Search over pressure for a specified volume per atom of AlGaAsP (Pmm2)

The aim is to establish, by PBEsol calculations in VASP, the pressure at which the volume per atom of AlGaAsP (Pmm2) equals 20.582 Å³ to within 0.070 Å³. Only the settings 0, 1.5, 3 and 4.5 GPa are available for calculation.

The first run, at 0 GPa, gives 21.508 Å³. Because pressure lowers the volume per atom, a value that is too high points towards 3 GPa. That setting is run next and yields 20.757 Å³.

Moving the right way, but not far enough: the search continued to 4.5 GPa, giving 20.429 Å³. The search ends without a match. Settings 3 GPa and 4.5 GPa are adjacent and bracket the target of 20.582 Å³, yet both fall outside tolerance. 4.5 GPa comes closest with 20.429 Å³, and linear interpolation places the target at roughly 3.8 GPa.